The biaxial strain in the (0001) plane at which Cd5SeS4 (R3m) reaches the wanted density

You wanted to know what biaxial strain in the (0001) plane brings the density of Cd5SeS4 (R3m) to 4.95 g/cm³, give or take 0.01 g/cm³. I ran r2SCAN calculations in VASP to find out. The calculations can only be run at -1, -0.5, 0, +0.5 and +1 %.

The first run, at +0.5 %, gave 4.86 g/cm³.

So far the value had come out too low. As stretching a crystal usually lowers its density, the sensible next step was −0.5 %, and that run gave 4.92 g/cm³.

Fitting a straight line to the last two runs points to about −1.00 %. The run at −1 %, as close to that as the settings allow, gave 4.95 g/cm³.

That falls within the tolerance, so no further runs were needed.